Using Quantum ESPRESSO 7.5 with LDA, we search for the strain along [111] under uniaxial stress at which the density of BaZrO3 (cubic perovskite) equals 6.38 g/cm³ to within 0.01 g/cm³. We are restricted here to a fixed set of settings, namely -2.4, -1.2, 0, +1.2 and +2.4 %.

We start with 0 % and obtain 6.41 g/cm³.

We know that stretching a crystal usually lowers its density. With the current value too high, this points to +2.4 % as the next setting, and the run there gives 6.34 g/cm³.

A linear estimate from the last two runs points to about +1.0 %. The nearest setting we can use is +1.2 %, and it gives 6.38 g/cm³.

That lies close enough to the target of 6.38 g/cm³, and the search is complete after three runs.